Question: at which pressure does the volume per atom of CoNi2RuSi8 (Cmmm) reach 13.10 Å³, within 0.06 Å³? Answered by calculations with PET-OMAD-S in UPET 0.3.1. Settings that can be run are limited to 0, 4, 8 and 12 GPa.

Initial setting 4 GPa. Result: 12.97 Å³.

Current value: too low. Since pressure lowers the volume per atom, the next setting is 0 GPa. Result: 13.28 Å³. Search ended without a match. The results for 0 GPa and 4 GPa, which are neighbouring settings, lie on either side of 13.10 Å³, both outside tolerance. 4 GPa is closest at 12.97 Å³. Interpolated setting for the target: about 2.3 GPa.